The goal is to find, among 12 crystals that contain zinc, a crystal whose minimum direct gap is 2.194 eV to within 0.070 eV. The minimum direct gap was computed with PBE in ABINIT 10.8.3, candidate by candidate. The atomic positions and cells were relaxed with r2SCAN first, and the calculations here were run on those structures.

For each candidate, the mean atomic mass is already available:

```
candidate    structure  mean atomic mass (u)
MgZn3O4            R3m                 35.56
Zn2TeSe            R3m                 84.33
ZnGaIn3CdO8        R3m                 51.43
CdZnS2             R3m                 60.48
ZnS           wurtzite                 48.72
Mg3Zn3Al4N8         C2                 27.17
Mg2Zn2Te3Se       Fmm2                 80.14
K4ZnBi2         C222_1                 91.39
Cs4ZnAsP           R3m                100.42
Mg3Zn3Ga4N8         C2                 36.67
K4ZnSb2         C222_1                 66.47
ZnAl3GaCdO8        R3m                 32.60
```

What helps here is that, in earlier results for crystals that contain zinc, a higher mean atomic mass has mostly come with a smaller minimum direct gap. So the mean atomic mass can guide which one to check.

The first candidate is MgZn3O4, and its minimum direct gap comes out at 1.191 eV. That's below the target. Next is Mg3Zn3Al4N8, whose mean atomic mass is lower at 27.17 u, and it gives 2.203 eV. It's within the tolerance, so this is the one. Total: two runs.